Goal: find among 11 crystals that contain mercury a crystal whose transverse speed of sound is 1.517 km/s, within 0.020 km/s. Each candidate was calculated separately with Stillinger-Weber in LAMMPS. For each candidate, the mean atomic mass was known beforehand:

| candidate | structure | mean atomic mass (u) |
|---|---|---|
| Cd5HgSe2S4 | P3m1 | 87.4 |
| CdHg2Se3 | Imm2 | 125.1 |
| Zn2Hg3Se2S3 | Cm | 98.7 |
| Cd2HgSeS2 | P3m1 | 94.8 |
| Cd4HgTe2Se3 | Cm | 114.2 |
| ZnCdHgSe3 | C222_1 | 102.5 |
| Zn3CdHgTe5 | Cc | 114.7 |
| ZnCdHg4Se6 | Cm | 121.2 |
| ZnHg2S3 | I-4m2 | 93.8 |
| ZnHg3Te3S | Pmm2 | 135.3 |
| Cd3HgTe3S | Ima2 | 119.1 |

Earlier results had shown that, for crystals that contain mercury, the mean atomic mass and transverse speed of sound mostly move in opposite directions, a higher mean atomic mass going with a lower transverse speed of sound. This informed the choice. First calculated was Cd3HgTe3S, with a transverse speed of sound of 1.839 km/s. This was too high, so a crystal with a higher mean atomic mass came next: ZnHg3Te3S, whose mean atomic mass is 135.3 u. It gave 1.504 km/s. This was the crystal we were looking for, so the search ended after two runs.